The search covers 9 crystals of four elements, with a formation energy of -2.9174 eV/atom, within 0.1000 eV/atom, as the aim. One candidate at a time is calculated with PBEsol in Quantum ESPRESSO.

The volume per atom of each candidate, known from earlier calculations, is listed below.

| candidate | volume per atom (Å³) |
|---|---|
| HfSi3Ge2N8 (Pm) | 11.982 |
| Ca2TiVO6 (P4/mmm) | 10.983 |
| Cd2BiSbO6 (R3) | 13.663 |
| Sr2TaGaO6 (Fm-3m) | 12.234 |
| La2TaNbO8 (C2) | 13.496 |
| Co2NiRuSi8 (R3m) | 13.127 |
| IrPbAsP (P3m1) | 23.729 |
| YScAl2N4 (Pm) | 13.143 |
| Al2GaSbAs2 (I-4m2) | 24.787 |

The choice is guided by earlier results for crystals of four elements, in which the formation energy is mostly higher where the volume per atom is larger. The first candidate is HfSi3Ge2N8, with a formation energy of -0.8629 eV/atom. Too high. Moving to a smaller volume per atom, the next candidate is Ca2TiVO6 (10.983 Å³), which gives -3.0104 eV/atom. The crystal sought is thus found, its value meeting the target of -2.9174 eV/atom within the tolerance.